HgTe (wurtzite), volume per atom. Want 35.337 Å³, within 0.020 Å³. Will scan share of Hg replaced by Cd. r2SCAN calculations in VASP. We can compute at 0, 16.7, 66.7, 83.3 and 100 % and at no other settings.

Run 1, at 0 %, gives 35.629 Å³.

Too high at the first run, which sat at the edge of the settings. So we can only go one way. The next run uses 66.7 %. Result: 35.390 Å³.

From a straight line through the last two results: about 81 %. Nearest setting, 83.3 %, gives 35.334 Å³.

The result is within the tolerance. The search is finished after three runs.

Run list, oldest first:

| share replaced (%) | volume per atom (Å³) |
|---|---|
| 0 | 35.629 |
| 66.7 | 35.390 |
| 83.3 | 35.334 |